### Looking through films with (110) faces for the right ionisation energy

We have 12 films with (110) faces and want one whose ionisation energy is 6.578 eV, give or take 0.080 eV. The ionisation energy is calculated with PBE in VASP, one candidate at a time.

We already have the mean nearest-neighbour distance for all candidates from earlier work, as follows.

```
candidate,crystal structure,film,mean nearest-neighbour distance (Å)
InAlN2(110),I-42d,5.0 Å,1.9002
Lu2Si2O7(110),C2/m,15.9 Å,1.7388
Cs2LiCl3(110),Cmcm,12.6 Å,2.7081
CdS(110),zinc blende,16.8 Å,2.5343
GaBi(110),zinc blende,4.6 Å,2.7534
InSb(110),zinc blende,4.7 Å,2.8271
AgIO4(110),I-42m,7.4 Å,1.8917
AlAs(110),zinc blende,8.0 Å,2.4565
Na2Te(110),antifluorite,7.8 Å,3.1000
KI(110),CsCl type,15.4 Å,3.7133
AlP(110),zinc blende,11.7 Å,2.3561
SiO2(110),C222_1,13.2 Å,1.5930
```

In earlier results for films with (110) faces, those with a larger mean nearest-neighbour distance have tended to show a lower ionisation energy, and we use that to choose the next candidate.

Starting with CdS(110), we get an ionisation energy of 5.996 eV. The value is too low, so we went for InAlN2(110), which has a smaller mean nearest-neighbour distance of 1.9002 Å. It gives 4.985 eV. Contrary to the rule of thumb, InAlN2(110) took us further from the target. Clearly the mean nearest-neighbour distance doesn't decide everything, and the search goes on. Since we fell short, the next candidate is SiO2(110), whose mean nearest-neighbour distance is smaller at 1.5930 Å. It comes out at 6.513 eV. So this is the crystal we were looking for, and the search ends after three runs.